**A search over point defects in crystals that contain germanium for a given substitution energy**

Among 11 point defects in crystals that contain germanium, I looked for one with a substitution energy of 3.090 eV to within 0.200 eV. The calculations were done with r2SCAN in the unnamed code, one candidate at a time. We already have the change in volume per atom of each candidate from earlier calculations. I have listed them here:

| candidate | crystal structure | defect | change in volume (%) |
|---|---|---|---|
| Ge | P4_32_12 | Zn-doped, cell of 48 atoms | 0.137 |
| Ni4Si3Ge | R3 | Al-doped, cell of 32 atoms | −0.688 |
| BaPdSiGe2 | I4mm | In-doped, cell of 25 atoms | 1.664 |
| SiGe | zinc blende | Re-doped, cell of 54 atoms | 0.302 |
| Si5Ge3Sn6 | Cm | Al-doped, cell of 28 atoms | −1.482 |
| Mg2GeO4 | spinel | Ag-doped, cell of 56 atoms | 1.509 |
| Ge3C5 | P-43m | As-doped, cell of 64 atoms | 0.174 |
| Cu2GeTeS2 | Imm2 | P-doped, cell of 30 atoms | −0.034 |
| Ge3As4 | P31c | S-doped, cell of 28 atoms | −0.412 |
| MgGeAs2 | I-42d | P-doped, cell of 32 atoms | −0.049 |
| Sr2Ni2SiGe | Pmm2 | As-doped, cell of 24 atoms | −0.478 |

For point defects in crystals that contain germanium, earlier results suggest that the change in volume per atom and the substitution energy mostly rise together: a larger change in volume per atom tends to mean a higher substitution energy. I chose the candidates with this in mind. I started with S-doped Ge3As4, which gave 0.080 eV. The result lies below the target. The next candidate was Re-doped SiGe, with a larger change in volume per atom of 0.302 %, and it gave 3.218 eV. That matches the target of 3.090 eV within the tolerance, so this is the crystal I was looking for. It took two runs to find it.